### Search over strain along [001] under uniaxial stress for the target uniaxial stress of BeS (zinc blende)

For BeS (zinc blende), we vary the strain along [001] under uniaxial stress and calculate the uniaxial stress with MACE-MPA-0 in MACE until it meets -1.555 GPa, within 0.200 GPa. We can run calculations only at -1.5, -0.75, +0.75 and +1.5 %.

The first run, at -0.75 %, gives -0.816 GPa. The current result is too high, and more stretching needs more tensile stress. The next run therefore uses -1.5 % and yields -1.617 GPa. With -1.617 GPa at -1.5 %, the result falls within tolerance, and the search stops after two runs. Between the runs, exactly -1.555 GPa corresponds to about -1.442 % by interpolation.